**Adjusting pressure to obtain a given lattice parameter b for Ni3PdGe4 (Pm)**

I want to find the pressure at which Ni3PdGe4 (Pm) has a lattice parameter b of 3.5389 Å, within 0.0020 Å. For this, I run PBE calculations in SIESTA. The set of settings I can compute is fixed to 0, 1.5, 3, 4.5 and 6 GPa, and no other setting can be checked.

The first run, at 6 GPa, gives 3.4850 Å. The result so far is too low. Since pressure usually shortens the lattice parameters, I move to 4.5 GPa, which gives 3.4975 Å.

I estimate the target at about -0.5 GPa with a straight line through the previous two runs. Running at 0 GPa, the nearest setting, I obtain 3.5391 Å. The result lies within the tolerance. I end the search after three runs.